Tuning the minimum direct gap of WMo3Se3S5 (P3m1) by biaxial strain in the (0001) plane

Target: minimum direct gap of 1.614 eV for WMo3Se3S5 (P3m1), within 0.020 eV. Setting to vary: biaxial strain in the (0001) plane. Calculations with r2SCAN+rVV10 in VASP. Note on geometry. Relaxed earlier with PBE+D3(BJ), a different method. Settings are limited to -1.6, -0.8, 0, +0.8 and +1.6 %. Other values cannot be run.

Started at 0 %. Result: 1.504 eV. Too low. One run does not show which way to go. Second run at +1.6 %: 1.320 eV.

A line through the last two points hits the target near -0.96 %. Closest option is -0.8 %. Got 1.601 eV. The result is within the tolerance. The search is finished after three runs.